### Screening of films with (001) faces that contain oxygen by electron affinity

A crystal with an electron affinity of 4.0 eV (tolerance 0.1 eV) is sought among 13 films with (001) faces that contain oxygen. Each candidate is calculated in turn, using PBE in VASP 6.6.1. Prior to these calculations, all structures had been relaxed with PBEsol. From earlier calculations, the band gap is available for every candidate. These values are tabulated below.

<table>
<tr><th>candidate</th><th>crystal structure</th><th>film</th><th>band gap (eV)</th></tr>
<tr><td>ScNbO4(001)</td><td>P2/c</td><td>10.1 Å</td><td>3.1</td></tr>
<tr><td>Zr3Se2O4(001)</td><td>–</td><td>8 Å, Se at the surface</td><td>0.8</td></tr>
<tr><td>TiO2(001)</td><td>P4_2/mnm</td><td>5.9 Å</td><td>2.7</td></tr>
<tr><td>CdSnO3(001)</td><td>C2/m</td><td>14.1 Å</td><td>0.9</td></tr>
<tr><td>SnO2(001)</td><td>Pbcn</td><td>10.5 Å</td><td>0.7</td></tr>
<tr><td>SnSO(001)</td><td>P2_13</td><td>5.7 Å</td><td>0.6</td></tr>
<tr><td>Mg2ZnO3(001)</td><td>I4/mmm</td><td>6.3 Å</td><td>2.1</td></tr>
<tr><td>Al2Ge2O7(001)</td><td>C2/c</td><td>4.6 Å</td><td>3.3</td></tr>
<tr><td>GeSnO4(001)</td><td>–</td><td>8 Å, O at the surface</td><td>1.0</td></tr>
<tr><td>MoPbO4(001)</td><td>I4_1/a</td><td>12.0 Å</td><td>2.5</td></tr>
<tr><td>Bi2O3(001)</td><td>Pccn</td><td>8.4 Å</td><td>1.8</td></tr>
<tr><td>ZrSiO4(001)</td><td>I4_1/a</td><td>5.2 Å</td><td>4.2</td></tr>
<tr><td>TiSiO4(001)</td><td>P2_1</td><td>4.8 Å</td><td>0.9</td></tr>
</table>

Previous results show that, for films with (001) faces that contain oxygen, the band gaps and electron affinities mostly move in opposite directions: a larger band gap goes with a smaller electron affinity. The choice was made accordingly. Starting with ZrSiO4(001), an electron affinity of 3.1 eV is obtained. Since the result is too low, Al2Ge2O7(001) follows, its band gap being smaller at 3.3 eV. It gives 3.3 eV. This is too low, so a crystal with a smaller band gap is taken next: TiO2(001), with 2.7 eV. It gives 4.1 eV. This matches the target within the tolerance, and the search ends with this crystal.